# Comparing films that contain phosphorus against a target ionisation energy

The aim is to find, among 10 films that contain phosphorus, a crystal with an ionisation energy of 4.3 eV within 0.1 eV. Candidates are calculated one after another with PBEsol in GPAW 26.7.0. Below, the band gap of each candidate is given as found in earlier calculations.

```
candidate,crystal structure,film,band gap (eV)
NaZnP(100),P4/nmm,10.0 Å,0.6
Al3In3SbAs3P2(10-10),P31m,18.6 Å,1.0
Y3P3S2O10(100),–,"10 Å, S at the surface",2.8
AlGaSbP(11-20),R3m,8.2 Å,0.9
Ca4P2O(100),I4/mmm,8.9 Å,0.9
Cd2PCl(11-20),R3m,8.6 Å,1.0
TlSbPBr(11-20),R3m,7.9 Å,1.1
InB2P3(100),Imm2,3.4 Å,1.5
In4AsP3(010),Cm,8.4 Å,1.4
ZnGeP2(110),I-42d,3.8 Å,1.3
```

Among films that contain phosphorus, a larger band gap mostly goes with a higher ionisation energy, according to earlier results. The search uses this to choose the next candidate.

The search begins with In4AsP3(010). Its ionisation energy is 5.3 eV. The result lies above the target. The next candidate therefore has a smaller band gap: NaZnP(100), at 0.6 eV, which gives 3.8 eV. Too low. A larger band gap should help, so Ca4P2O(100) (0.9 eV) comes next and yields 2.9 eV. The rule of thumb did not hold for Ca4P2O(100), whose result lies further from the target. The band gap alone does not decide the outcome, and the search continues. To bring the value up, the search moves to a larger band gap. With 1.3 eV, ZnGeP2(110) is chosen, and it gives 5.7 eV. A linear estimate based on the last two results points to a band gap of about 1.1 eV, and TlSbPBr(11-20), the nearest remaining candidate at 1.1 eV, yields 4.3 eV. This crystal meets the target within the tolerance, which ends the search after five runs.